### Screening crystals of three elements for a given band gap

We search 10 crystals of three elements for a band gap of 4.30 eV, within 0.20 eV. Each candidate is calculated in turn with r2SCAN in the unnamed code. The following table lists the shortest interatomic distance of the candidates. All values come from earlier calculations.

```
candidate,shortest distance (Å)
CaTiO3 (cubic perovskite),1.93
MnTlF3 (cubic perovskite),2.12
CsVO3 (cubic perovskite),1.98
SrVO3 (cubic perovskite),1.92
MgAl2C2 (P-3m1),2.00
CdGeAs2 (chalcopyrite),2.45
ZnSnP2 (chalcopyrite),2.38
Na2PdH4 (I4/mmm),1.64
PbTiO3 (cubic perovskite),1.97
LiBH4 (P6_3mc),1.21
```

Among crystals of three elements, earlier results link a larger shortest interatomic distance to a smaller band gap in most cases. This guides the search.

The first candidate is CaTiO3. Its band gap comes out at 2.33 eV.

This is too low. So a crystal with a smaller shortest interatomic distance is next: Na2PdH4, with a shortest interatomic distance of 1.64 Å. It gives 2.53 eV.

Too low. The next candidate should have a smaller shortest interatomic distance. LiBH4, at 1.21 Å, gives 7.31 eV.

The search aimed at 4.30 eV. From the results and the guiding rule, the shortest interatomic distance of the wanted crystal should fall between 1.21 Å and 1.64 Å. No untried candidate lies there. The value for Na2PdH4, 2.53 eV, came closest. The search therefore ended without a result.